Control of the lattice parameter a of Sc3InN4 (R-3m) by share of Sc replaced by Al

At which share of Sc replaced by Al does the lattice parameter a of Sc3InN4 (R-3m) reach 3.0616 Å, within 0.0090 Å? We answer this with MACE-MPA-0 calculations in MACE. The accessible settings are restricted to 0, 33.3, 66.7, 83.3 and 100 %.

Starting at 66.7 % gives 3.0887 Å. A second point is needed, as the value is too high and its trend unknown. At 0 %, it is 3.2431 Å. The linear estimate is about 78 %. Its nearest available setting, 83.3 %, returns 3.0436 Å. Between the adjacent settings 66.7 % and 83.3 %, the result crosses the target of 3.0616 Å without either falling within tolerance. 83.3 % is closest, with 3.0436 Å. Linear interpolation gives about 77 %.